Which of 9 sheets that contain bismuth has an electron affinity of 3.548 eV, to within 0.030 eV? The electron affinity is calculated with PBE in GPAW, one candidate at a time.

From earlier calculations, the band gap of each candidate is already known, as listed below.

```
candidate      band gap (eV)
BiBr3                  2.968
Bi4TeS5                1.017
LuBiI6                 3.006
BiAsTe2Se              0.689
BiSbI6                 2.317
Bi4Te2Se3S             0.771
Sc2BiSbTe4Se2          0.666
MnBiSbSe4              0.345
Bi2Sb2Te3SeS2          0.633
```

Previous results for sheets that contain bismuth suggest that a larger band gap generally accompanies a smaller electron affinity. The choice of candidate is guided by this. The first candidate is Bi4TeS5, whose electron affinity comes out at 5.286 eV. To bring the value down, we move to LuBiI6, whose band gap of 3.006 eV is larger. Its result is 3.556 eV. The answer is LuBiI6, which gives 3.556 eV. This took two runs.